**Search among films that contain sodium for a given band gap**

Which of 11 films that contain sodium has a band gap of 4.91 eV within 0.20 eV? Band gap is calculated one candidate at a time with r2SCAN in VASP.

Each candidate's mean nearest-neighbour distance is already known from earlier calculations:

| candidate | crystal structure | film | mean nearest-neighbour distance (Å) |
|---|---|---|---|
| NaMoO3F(010) | P2_1/m | 7.4 Å | 1.90 |
| NaBrO3(001) | P2_13 | 13.3 Å | 1.80 |
| Na4SeS(101) | P4/mmm | 3.8 Å | 2.81 |
| NaLaTe2(10-10) | R-3m | 4.0 Å | 3.02 |
| KNaTe(001) | Pnma | 13.9 Å | 3.19 |
| NaSbO3(11-20) | R-3 | 8.0 Å | 2.01 |
| Na2PtC2(11-20) | P-3m1 | 9.1 Å | 1.90 |
| NaCrSe2(11-20) | R-3m | 7.3 Å | 2.57 |
| NaCNO(11-20) | R3m | 6.9 Å | 1.48 |
| Na2Se(110) | antifluorite | 9.7 Å | 2.87 |
| NaLaO2(11-20) | R-3m | 7.2 Å | 2.27 |

The search is guided by earlier results for films that contain sodium: where the mean nearest-neighbour distance is larger, the band gap is mostly smaller.

1. For NaLaO2(11-20), the first candidate, band gap is 2.91 eV.
2. Since the result falls short, the next pick has a smaller mean nearest-neighbour distance: NaCNO(11-20) at 1.48 Å, yielding 5.20 eV.
3. Above the target, so a larger mean nearest-neighbour distance is tried next. NaBrO3(001), at 1.80 Å, gives 4.99 eV.

This crystal is the one looked for, and the search ends here.